The pressure required for Na (bcc) to have a mean nearest-neighbour distance of 3.306 Å, within a tolerance of 0.020 Å, is found through a series of PBEsol calculations in VASP. Runs can be carried out at 2, 4, 6 and 8 GPa, and at no other setting.

The search begins at 6 GPa, where the result is 3.175 Å.

It is known that pressure usually brings the atoms closer together. As the result so far is too low, the search moves to 4 GPa, where the value is 3.260 Å.

The last two runs, joined by a straight line, point to roughly 2.9 GPa. At 2 GPa, the closest setting that can be used, the result is 3.383 Å.

No available setting meets the target within the tolerance. The target of 3.306 Å lies between the results for the neighbouring settings 2 GPa and 4 GPa, but neither result is close enough. The nearest is 4 GPa, with 3.260 Å, and a linear interpolation between the two reaches the target at about 3.3 GPa.